A surface energy of 0.498 J/m², with a tolerance of 0.030 J/m², is to be found among 9 films that contain tin. Each candidate is calculated separately with PBE+D3(BJ) in CP2K 2026.2. The following table lists the previously calculated mean nearest-neighbour distance of each candidate.

```
candidate       crystal structure    film  mean nearest-neighbour distance (Å)
Sn4As3(10-11)                R-3m   7.0 Å                                 2.77
BaSn3(0001)              P6_3/mmc  10.8 Å                                 3.19
CdSnS2(110)                P4/mmm   8.4 Å                                 2.72
Mg2Sn(111)           antifluorite   3.9 Å                                 2.86
GeSnO4(100)               P-42_1m   9.2 Å                                 1.92
CuSn4(010)                   Ccce   6.0 Å                                 2.75
CuSn(10-10)             NiAs type  14.2 Å                                 2.60
SnO2(100)                  rutile  12.1 Å                                 2.07
GeSnPbC(11-20)                R3m   4.1 Å                                 2.29
```

Previous results on films that contain tin were used as a guide. For these, a larger mean nearest-neighbour distance has mostly been accompanied by a lower surface energy.

1. Starting with CuSn(10-10), a value of 1.171 J/m² is found.
2. This is too high, so a crystal with a larger mean nearest-neighbour distance is taken next: BaSn3(0001), with a mean nearest-neighbour distance of 3.19 Å. It gives 0.493 J/m².

This is therefore the crystal that was being looked for, with the target of 0.498 J/m² met within tolerance.